Which of the crystals of four elements comes closest to the wanted effective hole mass

This search runs through 11 crystals of four elements to find an effective hole mass of 0.39 mₑ, allowing 0.05 mₑ. Calculations with PW91 in VASP are done for one crystal at a time. The structures used here are those obtained by relaxation with PBEsol.

Earlier calculations provide the following minimum direct gap for the candidates.

| candidate | minimum direct gap (eV) |
|---|---|
| Ti2Pt2SiGe (R3m) | 1.2 |
| MgZnSi2O6 (R3) | 4.8 |
| SrHf2PbO6 (Amm2) | 3.6 |
| Zr2CoAuSn2 (R3m) | 1.0 |
| YSc4InN6 (Pm) | 0.5 |
| CsRbSn2Cl6 (P4/mmm) | 0.6 |
| NbAlPb2O6 (P4/mmm) | 0.8 |
| Zn2AlCuS4 (I-42m) | 1.8 |
| ScZn2CuS4 (I-42m) | 2.0 |
| TaNbAg2O6 (R-3) | 1.5 |
| Ga2CuAuO4 (P-6m2) | 1.5 |

Previous results for crystals of four elements relate the two properties. Those with a larger minimum direct gap mostly have a larger effective hole mass, and this directs the choice.

The search starts with ScZn2CuS4, which gives 1.10 mₑ.

To bring the value down, a candidate with a smaller minimum direct gap is taken: YSc4InN6, at 0.5 eV. The result is 0.42 mₑ.

The search is complete. This crystal is the one that was looked for.